## Finding the strain along [0001] under uniaxial stress that gives GaIn4As4P (R3m) a chosen density

The task is to find the strain along [0001] under uniaxial stress at which GaIn4As4P (R3m) has a density of 5.307 g/cm³. A result within 0.007 g/cm³ counts. We use PBEsol in VASP 6.6.1. Our choice is limited to -2.4, -1.2, 0, +1.2 and +2.4 %. Any other setting is outside what we can compute.

Our starting point is −2.4 %. There the value is 5.444 g/cm³. We are too high at the moment. Recall that stretching a crystal usually lowers its density. This points us to −1.2 %, which gives 5.411 g/cm³. From a straight line through the last two results, we expect the target near +2.6 %. The nearest setting on offer is +2.4 %. There we get 5.308 g/cm³. This is close enough to the target of 5.307 g/cm³. We stop here.